**Picking a crystal by its elastic constant C44 from among crystals of space group I-4m2 that contain phosphorus**

The task: find among 15 crystals of space group I-4m2 that contain phosphorus one whose elastic constant C44 is 76.81 GPa, within 3.00 GPa. I worked through the candidates one at a time with PET-OMat-S in UPET. Earlier calculations already give the mean nearest-neighbour distance of each candidate, and I have collected them in the table below.

```
candidate  mean nearest-neighbour distance (Å)
InB2AsP2                                  2.13
Ga2TlP3                                   2.44
Al2TlP3                                   2.43
Al2BAsP2                                  2.25
AlGa2P2N                                  2.21
CaMnCoP2                                  2.38
In2TlP3                                   2.59
Al3PN2                                    2.01
Al2InAsP2                                 2.44
In3SbP2                                   2.65
Al2In3P5                                  2.48
CaFeCoP2                                  2.37
GaB2PN2                                   1.79
Al2GaP3                                   2.38
Al3AsP2                                   2.41
```

To pick the next candidate, I leaned on a pattern seen in earlier results for crystals of space group I-4m2 that contain phosphorus: where the mean nearest-neighbour distance is larger, the elastic constant C44 is mostly lower.

1. I started with Al3AsP2, which gives 56.27 GPa.
2. The value is too low, so the next candidate has a smaller mean nearest-neighbour distance: Al2BAsP2, at 2.25 Å, giving 59.60 GPa.
3. That is too low, so next comes a crystal with a smaller mean nearest-neighbour distance: InB2AsP2, with 2.13 Å. It gives 75.57 GPa.

That meets the target of 76.81 GPa, so this crystal is the one.